For 14 crystals that contain indium, the mean nearest-neighbour distance is computed candidate by candidate with r2SCAN in VASP until one reaches 2.41 Å within 0.03 Å.

The following table lists the known mean atomic mass of each candidate.

```
candidate,mean atomic mass (u)
La4MgIn3Ag8 (Pm-3m),111.7
Ga3InN4 (P6_3mc),47.5
AlGaIn2SbP3 (Pmm2),67.6
InP2BrO4 (P4/mmm),40.1
In2Ag2Au3Sn3 (Pm),139.2
AlGaInAs3 (P3m1),72.7
AlIn3P4 (Pm),61.9
GaIn2SbAs2 (P3m1),95.2
Y5InN6 (P2/m),53.6
Sc2In2P3F3 (C2),46.9
In2HgTe4 (I-4),134.4
AlIn7Sb3As2P3 (Pm),89.9
In2Ag (antifluorite),112.5
Hf2InC (P6_3/mmc),121.0
```

For crystals that contain indium, a larger mean nearest-neighbour distance is mostly found together with a higher mean atomic mass, according to earlier results. Candidates are chosen accordingly.

The first calculation, for In2Ag, yields 2.87 Å.

This is above the target, so the next candidate has a lower mean atomic mass: AlIn3P4, with a mean atomic mass of 61.9 u. It gives 2.46 Å.

From a linear fit to the last two results, the target corresponds to a mean atomic mass near 55.7 u. Y5InN6, at 53.6 u, is calculated next: 2.41 Å.

This is the crystal that was sought, and the search ends.